**Search for a chosen c-axis lattice thermal conductivity at 300 K among crystals of space group R3m**

A c-axis lattice thermal conductivity at 300 K of 12.30 W/(m K), within 0.90 W/(m K), is sought among 13 crystals of space group R3m. Candidates are calculated one after another with PET-MAD-S 1.6 in UPET 0.3.1. The table lists the candidates with their Debye temperature. The values come from earlier calculations.

| candidate | elastic Debye temperature (K) |
|---|---|
| GaIn6P7 | 297 |
| Ga5SbAsP3 | 350 |
| InAlSb2 | 222 |
| AlInP2 | 367 |
| Al3B2As3P2 | 517 |
| GaIn6As7 | 237 |
| Zn5Cd2Te7 | 201 |
| Si3Ge4Pb | 307 |
| InSiP | 349 |
| Al3GaInSb5 | 244 |
| Al5Sb3P2 | 335 |
| GaIn6Sb7 | 202 |
| GeTe | 219 |

In crystals of space group R3m, the Debye temperature and the c-axis lattice thermal conductivity at 300 K mostly rise together, as earlier results show. Those with a higher Debye temperature thus tend to have a higher c-axis lattice thermal conductivity at 300 K. This guided the search.

The search begins with Al3B2As3P2, which gives 19.75 W/(m K).

The value is too high. The search moves to a lower Debye temperature. AlInP2, with 367 K, gives 27.23 W/(m K).

The value for AlInP2 moved away from the target, against expectation. The Debye temperature is therefore not the whole story. The search goes on. With the result too high, a candidate with a lower Debye temperature is selected, namely GaIn6As7 at 237 K. It yields 15.06 W/(m K).

A linear estimate from the last two results gives a Debye temperature of about 208 K. The closest remaining crystal is GaIn6Sb7, at 202 K. Its result is 10.54 W/(m K).

The last two results define a straight line. It reaches the target near a Debye temperature of 216 K. GeTe, with 219 K, is closest. It yields 2.78 W/(m K).

For GeTe, the value went the wrong way. So the Debye temperature alone does not decide the result. The search goes on. We are below the target. Next is InAlSb2, with a higher Debye temperature of 222 K. Its result is 12.70 W/(m K).

This is the crystal that was looked for. No further crystals were checked.